## Tuning the volume per atom of Cs2AlGaS4 (C2) through the biaxial strain in the (001) plane

The aim here is to find the biaxial strain in the (001) plane at which Cs2AlGaS4 (C2) has a volume per atom of 32.745 Å³, to within 0.100 Å³, using MS2 in GPAW. The calculations are limited to a fixed set of settings, namely -2.4, -1.2, 0, +1.2 and +2.4 %.

Our first run is at 0 % and gives 31.470 Å³. It is well established that stretching a crystal usually gives it more volume. With the current value too low, the sensible next choice is +1.2 %, and it yields 32.077 Å³. A linear estimate from the last two results puts the target near +2.5 %. We therefore run at +2.4 %, the closest available setting, and obtain 32.681 Å³. That is within the tolerance, so the search stops here.